The density of states near the Fermi level of films that contain tantalum and a search for a target value

The task is to find which of 13 films that contain tantalum comes to a density of states near the Fermi level of 0.41 states/eV per atom, allowing 0.03 states/eV per atom. The candidates are calculated with r2SCAN in VASP 6.6.1, one at a time. From previous calculations, the mean nearest-neighbour distance is known for all of the candidates. These values are collected in the table.

| candidate | crystal structure | film | mean nearest-neighbour distance (Å) |
|---|---|---|---|
| TaMoC2(11-20) | P-6m2 | 8.9 Å | 2.1185 |
| Ta2WMo2(010) | Fmmm | 6.9 Å | 2.7214 |
| TaNbP2(010) | Pmm2 | 11.6 Å | 2.4766 |
| TaB2(11-20) | P6/mmm | 9.3 Å | 1.9832 |
| TaWSi(010) | Ima2 | 12.0 Å | 2.5415 |
| TaVB4(10-11) | – | 8 Å, Ta at the surface | 1.8757 |
| TiTaC2(110) | P4/mmm | 6.6 Å | 2.1468 |
| TaNbAsP(010) | Imm2 | 10.2 Å | 2.5227 |
| TaSiAs(100) | P4/nmm | 10.4 Å | 2.5749 |
| TaGe2(0001) | P6_222 | 6.7 Å | 2.6259 |
| TiTaSi4(100) | C2/m | 13.6 Å | 2.5273 |
| TaWMo3(010) | Cm | 6.7 Å | 2.6766 |
| Ta4InTe4Se4(001) | F-43m | 5.5 Å | 2.6195 |

For films that contain tantalum, previous calculations suggest that a larger mean nearest-neighbour distance usually goes together with a higher density of states near the Fermi level. The search made use of this trend.

1. TaWMo3(010) is calculated first, with a result of 0.91 states/eV per atom.
2. The result lies above the target, so TiTaC2(110) is tried next, as its mean nearest-neighbour distance is smaller (2.1468 Å). It gives 0.28 states/eV per atom.
3. The value is too low. The next choice is therefore TaNbP2(010), which has a larger mean nearest-neighbour distance of 2.4766 Å, and its result is 0.42 states/eV per atom.

With this value inside the tolerance, this crystal is the one that was looked for.